Which biaxial strain in the (100) plane gives Al3Ga2As2P3 (Cm) a volume per atom of 19.577 Å³? The tolerance is 0.060 Å³. Runs with LDA in CP2K settle this. Each run must use one of the settings -4.5, -3, -1.5 and 0 %.

The first run, at 0 %, gives 20.826 Å³. The value so far is too high. It is known that stretching a crystal usually gives it more volume. The next setting is chosen on the side this points to. That setting is -1.5 %. It gives 20.404 Å³.

A straight line through the two latest points reaches the target at roughly -4.4 %. The setting -4.5 % comes closest. The run there gives 19.593 Å³. The tolerance is met. The search is complete after three runs.